Calculations with r2SCAN in the unnamed plane-wave code were run for WC (P-6m2) to find the isotropic strain giving a pressure of -47.2 GPa, within 5.0 GPa. Calculations were possible only at -3.88, -3.67, -0.89, -0.59, -0.52, +1.33, +1.75, +2.09, +2.58 and +5.47 %, so the search was restricted to these settings.

The search began with a run at +1.33 % and a result of -14.8 GPa. The value at that point was too high. Since compressing the lattice raises the pressure, the next run used +2.58 %, which gave -26.3 GPa.

A linear estimate from the last two runs put the target at about +4.852 %, so we ran at +5.47 %, the closest setting available. It gave -46.0 GPa. This was close enough to the target, and we stopped the search at that point.